## Locating a desired Young's modulus among crystals of space group Amm2 that contain germanium

The question here is which of 9 crystals of space group Amm2 that contain germanium has a Young's modulus of 148.2 GPa, within 3.0 GPa. I calculated the Young's modulus for one candidate at a time with PBEsol in VASP 6.6.1. Earlier calculations provide the following values of the volume per atom for the candidates.

```
candidate  volume per atom (Å³)
TiTaGe2                  16.124
Si5Ge2Sn                 22.282
Si5Ge3                   20.963
BaGeO3                   13.933
La2SiGe                  25.344
Si5GeSn2                 23.564
Si7Ge                    20.351
W2Si3Ge                  13.760
HfGeO4                   23.505
```

For crystals of space group Amm2 that contain germanium, earlier results indicate that the Young's modulus is mostly lower where the volume per atom is larger. I chose the candidates accordingly.

A first calculation for Si5Ge2Sn gave 119.9 GPa. As the result was below the target, the next candidate needed a smaller volume per atom. Si5Ge3, with 20.963 Å³, gave 141.8 GPa. A straight line through the last two results put the target at a volume per atom of about 20.578 Å³. Of the remaining candidates, Si7Ge came nearest (20.351 Å³) and gave 148.6 GPa. This crystal is the one that was sought, and the search ended after three runs.